# Finding the biaxial strain in the (001) plane that gives RbMnF3 (cubic perovskite) a chosen density

At which biaxial strain in the (001) plane does the density of RbMnF3 (cubic perovskite) come to 4.12 g/cm³? The tolerance is 0.01 g/cm³. To answer this, I ran CHGNet 0.3.0+D3(BJ) calculations in the chgnet package. Runs are possible only at the following settings: 0, +0.8, +1.6 and +2.4 %.

I started at +2.4 %. This gives 4.07 g/cm³. So far the result is too low. Since stretching a crystal usually lowers its density, the next setting should be +1.6 %. The run with +1.6 % gives 4.11 g/cm³. The result matches 4.12 g/cm³ within the tolerance. So the search stops after two runs.